We look for a crystal among 12 crystals of space group I-42m that contain selenium with a lattice parameter a of 5.65 Å. A deviation of up to 0.02 Å is accepted. Each candidate is calculated separately with GPAW at the LDA level.

We list the mean atomic mass of each candidate, which is already known.

```
candidate   mean atomic mass (u)
Au2HgSiSe4                 117.3
Al4GeSb2Se                  62.9
Cu3AsSe4                    72.7
Zn2AlAgSe4                  72.7
CdCu2SnSe4                  84.3
In4GeSb2Se                 106.8
ZnCu2GeSe4                  72.6
Mg2AlCuSe4                  56.9
ZnCu2SiSe4                  67.1
Cu2HgSiSe4                  84.0
AlAgHg2Se4                 106.5
Ga4GeSb2Se                  84.3
```

We pick candidates using earlier results for crystals of space group I-42m that contain selenium. In that group, mean atomic masses and lattice parameters a mostly rise together.

First up is Au2HgSiSe4, with a lattice parameter a of 5.86 Å. The result is above the target. The next candidate should have a lower mean atomic mass. We take AlAgHg2Se4, whose mean atomic mass is 106.5 u, and get 5.95 Å. The result for AlAgHg2Se4 moved away from the target, against the rule of thumb. So the mean atomic mass is not all that matters. Since the value is too high, we look for a lower mean atomic mass. Cu2HgSiSe4 has 84.0 u. It gives 5.65 Å. This crystal matches the target within the tolerance. The search is done.